We look for the biaxial strain in the (0001) plane that gives Al2SeS (P-6m2) a minimum direct gap of 1.63 eV, to within 0.03 eV. Each run is an LDA calculation in ABINIT 10.8.3. The geometry was not relaxed here. That step used PBE+D3(BJ) beforehand. We may pick from 0, +0.75, +1.5 and +2.25 %. No other setting can be run.

We start at 0 %. The result is 2.19 eV. The first run used the setting at one end of the range. Its result was too high. Only settings on one side remain, so +0.75 % comes next. It gives 2.01 eV. A straight line through the last two runs reaches the target near +2.33 %. The closest available setting is +2.25 %. It gives 1.65 eV. The result matches 1.63 eV within the tolerance. We stop here.